**Defect formation energy across hydrogen vacancies: locating a target value**

The search covers 12 hydrogen vacancies, looking for a defect formation energy of 1.2 eV with a tolerance of 0.1 eV. Each candidate is calculated separately with SevenNet-0 in SevenNet.

The following table collects the outward shift of the neighbours of each candidate from earlier calculations.

```
candidate	crystal structure	defect	mean outward shift of neighbours (Å)
Ca2AsH	P4/mmm	H vacancy, cell of 31 atoms	0.2
NbH2	fluorite	H vacancy, cell of 47 atoms	-0.1
LiHS	Pmc2_1	H vacancy (site 1 of 2), cell of 23 atoms	0.4
K2PtH6	Fm-3m	H vacancy, cell of 35 atoms	0.3
CaH2	Pnma	H vacancy (11-fold site), cell of 23 atoms	0.0
Si3H	–	H vacancy, sheet, cell of 31 atoms	-0.1
TiNbH4	R-3m	H vacancy (4-fold site), cell of 23 atoms	-0.1
Sr2AsH	P4/mmm	H vacancy, cell of 31 atoms	0.1
BaLiH3	cubic perovskite	H vacancy, cell of 39 atoms	0.2
Sr2MgH6	P-3m1	H vacancy, cell of 26 atoms	0.2
ScHO2	Pnma	H vacancy, cell of 31 atoms	0.2
Ba3CaH8	Pm-3m	H vacancy, cell of 47 atoms	0.0
```

The choice is guided by earlier results for hydrogen vacancies: in these, a larger outward shift of the neighbours mostly comes with a higher defect formation energy.

1. The search opens with the H vacancy in Sr2MgH6, at 0.5 eV.
2. This is too low, so a crystal with a larger outward shift of the neighbours is next: the H vacancy in LiHS, with 0.4 Å. It gives 1.2 eV.

This is the crystal that matches 1.2 eV, found after two runs.